Which biaxial strain in its plane gives BiTeI (single layer) a film height of 3.813 Å, within 0.006 Å? To find out, we calculate the film height with r2SCAN in GPAW 26.7.0 at several settings. We can carry out runs at -1, 0, +1 and +2 % and at no other settings.

The search opens with a run at 0 %, which gives 3.767 Å. The value is too low, but from one run we cannot tell the direction. So we try +1 %, which gives 3.725 Å.

Drawing a straight line through the last two results, we expect the target at roughly −1.1 %. We run at −1 %, the closest available setting, and obtain 3.809 Å. This meets the tolerance, and no further runs are needed.